## Using the strain along [0001] under uniaxial stress to reach a target minimum direct gap for InCuO2 (P6_3/mmc)

Suppose we need the minimum direct gap of InCuO2 (P6_3/mmc) to be 0.62 eV, to within 0.01 eV. At which strain along [0001] under uniaxial stress does that happen? Calculations with PBEsol in Quantum ESPRESSO 7.5 can tell us. Before you choose, check which settings are available. The calculations exist only for 0, +1, +2 and +3 %.

At +1 %, the first run comes out at 0.67 eV. This value is above the target, and one point alone does not show the direction to move. A second run at +2 % gives 0.62 eV. Since this lies within the tolerance, no further runs are needed.